Among 10 crystals of 5 elements, we look for a formation energy of -0.881 eV/atom within 0.100 eV/atom, computing each candidate with RPBE in SIESTA 5.4.2.

For each candidate we already know the mean atomic mass, given below:

<table>
<tr><th>candidate</th><th>mean atomic mass (u)</th></tr>
<tr><td>Cd3Pb3Te3Se2S (Cm)</td><td>128</td></tr>
<tr><td>ZnCd3Sn2Se5S (P3m1)</td><td>89</td></tr>
<tr><td>BaSrHfTiO6 (F-43m)</td><td>55</td></tr>
<tr><td>Mg2ZnCd3Se5S (P3m1)</td><td>73</td></tr>
<tr><td>LiYZrHfO6 (I-4)</td><td>46</td></tr>
<tr><td>LiScZrHfO6 (I-4)</td><td>42</td></tr>
<tr><td>KNaNbSbO6 (F-43m)</td><td>37</td></tr>
<tr><td>ZnBe3TeSe2S (Cm)</td><td>51</td></tr>
<tr><td>Sr3ZrHfTiO9 (Amm2)</td><td>48</td></tr>
<tr><td>ZnBe2Cd3Se5S (P3m1)</td><td>71</td></tr>
</table>

Among crystals of 5 elements, a higher mean atomic mass mostly goes with a higher formation energy, according to earlier results. We use this to pick the next candidate.

Candidate one is Cd3Pb3Te3Se2S, which yields -0.439 eV/atom.

Too high. Next comes ZnCd3Sn2Se5S, with a lower mean atomic mass of 89 u. We obtain -0.501 eV/atom.

The result lies above the target. We move to a lower mean atomic mass and choose Mg2ZnCd3Se5S (73 u), which yields -0.839 eV/atom.

This crystal is the one the search looks for, and the search ends after three runs.